### A search among crystals of space group Pmn2_1 for a chosen band gap

Goal: a band gap of 1.725 eV, to within 0.080 eV. The candidates are 10 crystals of space group Pmn2_1. PBE calculations in SIESTA 5.4.2 are run for one at a time.

Known beforehand is the mean atomic mass of each candidate:

| candidate | mean atomic mass (u) |
|---|---|
| CdSiO3 | 37.70 |
| MgCu2SiSe4 | 61.92 |
| ZrRuN | 68.77 |
| HfWO4 | 71.05 |
| Ni2PI | 68.81 |
| MgCoO2 | 28.81 |
| ZnSiO3 | 28.29 |
| MgZnO2 | 30.42 |
| Ag2As2PBr | 79.41 |
| In2PCl | 74.02 |

For crystals of space group Pmn2_1, earlier results help. When the mean atomic mass is higher, the band gap is mostly smaller. The choice follows this trend.

The search begins with MgZnO2. It gives 1.910 eV. That is too high. So a crystal with a higher mean atomic mass comes next: CdSiO3, whose mean atomic mass is 37.70 u. It gives 1.712 eV. The result matches 1.725 eV within the tolerance. The search among the crystals stops here.